**ScAl2InAs4 (P3m1): the biaxial strain in the (0001) plane required for a prescribed density**

We sought the biaxial strain in the (0001) plane at which the density of ScAl2InAs4 (P3m1) reaches 4.37 g/cm³, within 0.01 g/cm³, using LDA calculations in VASP. Runs can be carried out only at -1.5, -0.75, 0, +0.75 and +1.5 %, with no intermediate settings.

Starting at 0 %, we obtain 4.29 g/cm³. So far the value is too low. It is known that stretching a crystal usually lowers its density, and the search therefore continues with -0.75 %, for which we obtain 4.33 g/cm³.

The linear estimate based on the last two runs is about -1.50 %, and the closest setting that can be used, -1.5 %, gives 4.37 g/cm³. The value is within the tolerance, which ends the search.